Screening of crystals of three elements for a set effective hole mass

Among 8 crystals of three elements, a crystal with an effective hole mass of 0.33 mₑ, within 0.05 mₑ, is sought. Each effective hole mass comes from a GLLB-SC calculation in GPAW, done one candidate after another. Before these calculations, all structures were relaxed with PBEsol.

Earlier calculations give the band gap for each candidate, as listed below.

| candidate | structure | band gap (eV) |
|---|---|---|
| Sr3CaS4 | Pm-3m | 4.78 |
| CaTiO3 | Amm2 | 4.40 |
| Si3Ge3Sn2 | Cm | 0.40 |
| TiGeO4 | Pmn2_1 | 3.59 |
| Ga3AlAs4 | I-42m | 1.53 |
| Si4SnC5 | I-4 | 2.86 |
| CdPbS2 | P-4m2 | 2.21 |
| B3AsP2 | Pmm2 | 1.64 |

Guiding the choice here is a trend from earlier results for crystals of three elements, in which a larger band gap mostly comes with a larger effective hole mass.

1. First, Ga3AlAs4 is calculated, giving 0.16 mₑ.
2. Since the result is too low, CdPbS2 is chosen for its larger band gap (2.21 eV). It gives 0.86 mₑ.
3. From a linear estimate through the last two results, the target lies near a band gap of 1.70 eV. The closest remaining candidate is B3AsP2, at 1.64 eV, giving 0.27 mₑ.

Across three runs, the search did not find the wanted crystal. Going by the results and the guiding rule, its band gap ought to be between 1.64 eV and 2.21 eV. None of the untried candidates is in that range. The closest result came from B3AsP2, at 0.27 mₑ.